## Screening films that contain zinc for a target ionisation energy

The question is which of 11 films that contain zinc reaches an ionisation energy of 5.86 eV, with a tolerance of 0.04 eV. Candidates are calculated individually with RPBE in GPAW. All structures had previously been relaxed with PBEsol. The band gap of each candidate is known from earlier calculations and is listed below.

```
candidate,crystal structure,film,band gap (eV)
MgZnSe2(11-20),R3m,8.2 Å,2.4
Zn4TeS3(11-20),P3m1,5.9 Å,2.4
Zn6TeSe3S2(100),C2,17.9 Å,1.8
ZnTe(110),zinc blende,12.9 Å,1.9
K4ZnAs2(11-20),R-3m,14.2 Å,0.5
ZnCdTe2(11-20),R3m,8.9 Å,1.8
Zn3Te2Se(11-20),P3m1,4.2 Å,2.8
Zn4CdSe4S(100),Imm2,4.0 Å,2.7
CdZnS2(11-20),P3m1,7.9 Å,2.3
ZnHgS2(11-20),P3m1,7.9 Å,1.7
ZnCl2(100),Pna2_1,12.8 Å,3.3
```

Earlier results for films that contain zinc show that those with a larger band gap mostly have a higher ionisation energy. This guides the choice of the next candidate.

1. Starting with ZnCdTe2(11-20), the result is 5.15 eV.
2. To bring the value up, MgZnSe2(11-20) is calculated next, with a larger band gap of 2.4 eV. It yields 5.89 eV.

This crystal is the one that was looked for, and the search ends here.